Screening crystals of space group I4/m that contain oxygen for a target effective hole mass

The search covers 9 crystals of space group I4/m that contain oxygen and looks for an effective hole mass of 2.0 mₑ within 0.1 mₑ. Each candidate is calculated in turn with PBEsol in Quantum ESPRESSO. The band gap of every candidate is known from earlier calculations and is listed below.

| candidate | band gap (eV) |
|---|---|
| ZnGa2GeO6 | 0.386 |
| La2ScAlO6 | 3.471 |
| Ba2SnPbO6 | 0.374 |
| Ba2WPbO6 | 1.970 |
| SrTiO3 | 2.953 |
| Sr2ZrHfO6 | 3.923 |
| TaInPb2O6 | 2.246 |
| ZrTiPb2O6 | 2.061 |
| La2AlGaO6 | 3.492 |

Within crystals of space group I4/m that contain oxygen, candidates with a larger band gap have mostly shown a larger effective hole mass in earlier results, which directs the selection.

1. Run 1: ZrTiPb2O6, giving 0.7 mₑ.
2. Next, with a larger band gap: Sr2ZrHfO6 (3.923 eV), giving 2.3 mₑ.
3. Linear estimate: band gap of about 3.574 eV. Nearest remaining candidate: La2AlGaO6 (3.492 eV), giving 1.2 mₑ.

After three runs, the search stops with no crystal found. The results and the guiding rule place the required band gap between 3.492 eV and 3.923 eV. None of the remaining candidates lies there, and the nearest value obtained is 2.3 mₑ, for Sr2ZrHfO6.